Which of 12 crystals that contain magnesium has a minimum direct gap of 2.04 eV, within 0.10 eV? The minimum direct gap is calculated for one candidate at a time with r2SCAN in VASP. Before these calculations, the structures were relaxed with PBEsol. Each candidate's mean atomic mass, known in advance, is given below.

```
candidate  structure  mean atomic mass (u)
MgCdTe2          R3m                  98.0
Mg4GeSnO8       P3m1                  29.8
Mg2SbCl         P3m1                  51.5
MgTi2ZnO6         Cm                  28.1
Mg3HgO4           Cm                  42.2
Mg6SO5          P2/m                  21.5
Mg2TiSiO6         R3                  22.1
MgSiN2           R3m                  20.1
MgZn3O4         Pmm2                  35.6
Mg3SnO4           Cm                  32.0
Mg4Te2SeS       Amm2                  57.9
MgSiP2        Pna2_1                  28.6
```

Candidates are selected according to a trend among crystals that contain magnesium: earlier results show that a higher mean atomic mass mostly goes with a smaller minimum direct gap.

Mg3HgO4 is taken first and gives 0.98 eV. To raise the result, MgSiN2, with a lower mean atomic mass of 20.1 u, is calculated next: 2.02 eV. This crystal is therefore the one sought, and the search ends.